Goal: find the pressure that gives Sn (I4_1/amd) a density of 7.3 g/cm³, to within 0.1 g/cm³. Method: PBEsol in VASP 6.6.1. The available settings are 0, 1.5, 3 and 4.5 GPa. No other values can be run.

At 4.5 GPa, the first run gives 7.9 g/cm³. So far the value is too high. Physics helps here: pressure raises the density. The next run therefore uses 1.5 GPa and gives 7.5 g/cm³. From the last two runs, a linear estimate gives about 0.0 GPa. The closest setting we can use is 0 GPa. This gives 7.3 g/cm³. Close enough. The search stops after three runs.